Sought: the biaxial strain in the (010) plane at which Al2GaInSbAsP2 (Cm) has a volume per atom of 23.6 Å³, within 0.1 Å³. Calculations with r2SCAN in VASP. Runs are possible only at -3, -2, -1 and 0 %.

The first run, at 0 %, gives 24.3 Å³.

−2 % comes next, because the value is too high and stretching a crystal usually gives it more volume. It yields 23.7 Å³. That matches 23.6 Å³ within tolerance, and the search stops here, after two runs.